## The biaxial strain in the (001) plane that brings NaCrN2 (I-42d) to a chosen mean nearest-neighbour distance

Which biaxial strain in the (001) plane puts the mean nearest-neighbour distance of NaCrN2 (I-42d) at 1.9670 Å, allowing 0.0010 Å either way? Runs with SevenNet-l3i5 in SevenNet provide the answer. Runs were possible at a fixed set of values, namely -1.6, -0.8, 0, +0.8 and +1.6 %.

A first run at 0 % returns 1.9615 Å. The value stands too low at this point. Because stretching a crystal usually moves its atoms apart, the right move is clear. The search goes to +1.6 %. There it finds 1.9727 Å. Following a straight line through the last two points leads to about +0.79 %. The nearest setting on offer is +0.8 %, and it yields 1.9671 Å. That counts as a match for 1.9670 Å. The search stops after three runs.